Among 15 crystals that contain silver, we seek one whose minimum optical phonon frequency is 171.91 cm⁻¹, within 3.00 cm⁻¹. Calculations with PBE+D3 in CP2K 2026.2 check the candidates one at a time. For each candidate, the table shows its known mean atomic mass.

```json
[
  {"candidate": "LiAg2Sb (Heusler)", "mean atomic mass (u)": 86.11},
  {"candidate": "La2Cu2Ag (P4/mbm)", "mean atomic mass (u)": 102.56},
  {"candidate": "LiIn2AgSe4 (I-4)", "mean atomic mass (u)": 82.54},
  {"candidate": "LiIn2AgTe4 (I-4)", "mean atomic mass (u)": 106.86},
  {"candidate": "Ba2Ag2AsP (P-6m2)", "mean atomic mass (u)": 99.38},
  {"candidate": "KCuAgI3 (Pmm2)", "mean atomic mass (u)": 98.54},
  {"candidate": "LiAlAg2 (Heusler)", "mean atomic mass (u)": 62.42},
  {"candidate": "AgInTe2 (I-42d)", "mean atomic mass (u)": 119.47},
  {"candidate": "LaGa3Ag (I-4m2)", "mean atomic mass (u)": 91.19},
  {"candidate": "Cs2InAgBr6 (Fm-3m)", "mean atomic mass (u)": 96.79},
  {"candidate": "LiAgH2 (R-3m)", "mean atomic mass (u)": 29.21},
  {"candidate": "AgI (P4/nmm)", "mean atomic mass (u)": 117.39},
  {"candidate": "AgSb (WC type)", "mean atomic mass (u)": 114.81},
  {"candidate": "Ba2Ag2BiP (P-6m2)", "mean atomic mass (u)": 121.73},
  {"candidate": "Ag2S (Pn-3m)", "mean atomic mass (u)": 82.60}
]
```

The choice follows a trend seen in earlier results for crystals that contain silver. In these crystals, the minimum optical phonon frequency mostly falls as the mean atomic mass rises. A higher mean atomic mass usually means a lower minimum optical phonon frequency.

AgSb comes first. It gives 52.88 cm⁻¹.

Too low. LiAlAg2 has a lower mean atomic mass, namely 62.42 u, so it comes next. It gives 107.00 cm⁻¹.

To bring the value up, we need a lower mean atomic mass. LiAgH2 has 29.21 u and gives 172.09 cm⁻¹.

This crystal is the one that was sought, and the search stops.